The question is which of 8 crystals of two elements has a net spin moment per atom of 1.86 μB, within 0.05 μB. I answer it by calculating the candidates one after another with PBEsol in Elk 10.4.9. All structures were relaxed beforehand with LDA, and I kept them fixed for the calculations reported here. I start from earlier calculations, which give the density of states near the Fermi level for every candidate:

<table>
<tr><th>candidate</th><th>structure</th><th>DOS within 0.2 eV of the Fermi level (states/eV per atom)</th></tr>
<tr><td>MnFe</td><td>CsCl type</td><td>1.080</td></tr>
<tr><td>MnPt</td><td>CsCl type</td><td>0.668</td></tr>
<tr><td>MnTe</td><td>rock salt</td><td>0.781</td></tr>
<tr><td>MnS</td><td>rock salt</td><td>0.713</td></tr>
<tr><td>CrN</td><td>rock salt</td><td>0.901</td></tr>
<tr><td>MnSe</td><td>rock salt</td><td>0.654</td></tr>
<tr><td>MnAl</td><td>CsCl type</td><td>1.000</td></tr>
<tr><td>MnPd</td><td>CsCl type</td><td>0.594</td></tr>
</table>

To choose the next candidate, I relied on earlier results for crystals of two elements: in these, a higher density of states near the Fermi level mostly comes with a smaller net spin moment per atom.

Starting with MnPt, I get 2.18 μB for the net spin moment per atom. The value is above the target. I therefore chose MnS, with its higher density of states near the Fermi level of 0.713 states/eV per atom, and got 1.85 μB. This crystal is the one that matches the target of 1.86 μB, so the search is complete.